**Searching crystals that contain carbon for a target formation energy**

We now ask which of 14 crystals that contain carbon has a formation energy of 0.665 eV/atom, within 0.080 eV/atom, calculating the formation energy for one candidate at a time with rev-vdW-DF2 in VASP 6.6.1.

The table below lists the mean atomic mass of every candidate, which is known in advance.

\begin{tabular}{lrr}
\hline
candidate & structure & mean atomic mass (u) \\
\hline
SiP2C & Pmn2\_1 & 26 \\
TiSi2SnC2 & P3m1 & 41 \\
Ti3CN2 & I4/mmm & 31 \\
CO2 & Cmce & 15 \\
VGeSnC & R3m & 64 \\
TiWCN & R3m & 64 \\
SiGeC & P-3m1 & 38 \\
NbSi5Ge3C3 & P3m1 & 41 \\
TaSi3SnC3 & R3m & 52 \\
Ge3C2 & Imm2 & 48 \\
Au2Rh2TeC & P4mm & 123 \\
Te3CO & Cm & 82 \\
SiPbC2 & Pmm2 & 65 \\
AuC2N3 & Cmcm & 44 \\
\hline
\end{tabular}

Earlier results for crystals that contain carbon show that those with a higher mean atomic mass mostly have a higher formation energy, and this guides our choice among the candidates.

1. Beginning with CO2, we find a formation energy of -1.375 eV/atom.
2. As the last result is too low, we pick Te3CO, whose mean atomic mass of 82 u is higher, and find 0.424 eV/atom.
3. To raise the result, a candidate with a higher mean atomic mass is selected: Au2Rh2TeC (123 u), giving 0.646 eV/atom.

This crystal thus meets the target of 0.665 eV/atom within the tolerance, and the search is complete after three runs.